For TiN (rock salt), we are looking for the pressure that gives a density of 5.602 g/cm³ within 0.010 g/cm³. Each run is a GFN1-xTB calculation in tblite. Runs are only possible at 0, 3, 6 and 12 GPa.

Starting from 3 GPa, we get 5.671 g/cm³. Our current value is too high, and pressure raises the density. That tells us which side to search, so the next setting was 0 GPa, giving 5.599 g/cm³. That result falls inside the tolerance, which completes the search.